# Finding the biaxial strain in the (001) plane that gives Sr2HfSnO6 (I4/m) a chosen in-plane stress

The question is at which biaxial strain in the (001) plane the in-plane stress of Sr2HfSnO6 (I4/m) reaches 6.883 GPa, within 0.800 GPa. We answer it with PET-OMat-S calculations in UPET. In this protocol, the allowed settings are fixed to -3, -1.5, +1.5 and +3 %. Intermediate settings cannot be run.

At −3 %, the first calculation gives −9.012 GPa.
Known from physics: more stretching needs more tensile stress. With the current value too low, the search moves to −1.5 % and obtains −4.282 GPa.
From a linear estimate through the two most recent runs, the target should lie at about +2.0 %. The next run is at +1.5 %, the nearest available setting, and gives 3.888 GPa.
A straight line through the last two runs reaches the target at about +2.6 %. The nearest available setting is +3 %, which gives 7.357 GPa.
With this, the target of 6.883 GPa is met within the tolerance, and the search stops.

For reference, all runs are collected in the following table in the order they were carried out.

```
strain (%)  in-plane stress (GPa)
−3                         −9.012
−1.5                       −4.282
1.5                         3.888
3                           7.357
```